Search over biaxial strain in its plane for a target band gap of GaIn3S4 (single layer)

A search was made for the biaxial strain in its plane that brought the band gap of GaIn3S4 (single layer) to 1.80 eV, within 0.02 eV, using calculations with PBEsol in GPAW 26.7.0. No settings other than -1, -0.5, 0, +0.5 and +1 % could be used for the runs.

The first run, at 0 %, gave 1.91 eV. Being too high, the result called for a second run, since one run alone did not indicate the direction. At +1 %, the value was 1.75 eV. A linear estimate from the last two runs placed the target near +0.69 %. The run was made at the closest available setting, +0.5 %, and gave 1.83 eV. The search ended without a setting inside the tolerance. Results at the adjacent settings +0.5 % and +1 % bracketed the target of 1.80 eV, with +0.5 % the closer at 1.83 eV. Interpolating linearly, the target would have been reached at roughly +0.69 %.